The target is a mean nearest-neighbour distance of 2.9872 Å for In2BiSbTe6 (R3m), within 0.0020 Å, and the variable to adjust is the biaxial strain in the (001) plane. Each run was a calculation with SevenNet-0+D3(BJ) in SevenNet 0.13.0. For this part of the report, the only settings that could be modelled were -2, -1, 0, +1 and +2 %.

The search began with a run at −1 %, giving 2.9932 Å. It is known that stretching a crystal usually moves its atoms apart. As the result up to this point was too high, this pointed towards −2 %, which gave 2.9861 Å. This is within the tolerance, so the search ended here.